At which biaxial strain in the (001) plane does the volume per atom of Si2GeC (I-42d) come to 15.08 Å³, within 0.03 Å³? Calculations with r2SCAN in VASP 6.6.1 answer this. Results are available for -1, 0, +1 and +2 %, and nowhere in between.

The search opens with a run at 0 %, which gives 14.89 Å³.

The value so far is too low. Since stretching a crystal usually gives it more volume, the next run uses +1 %, which gives 15.08 Å³.

This is within the tolerance, so the search ends here.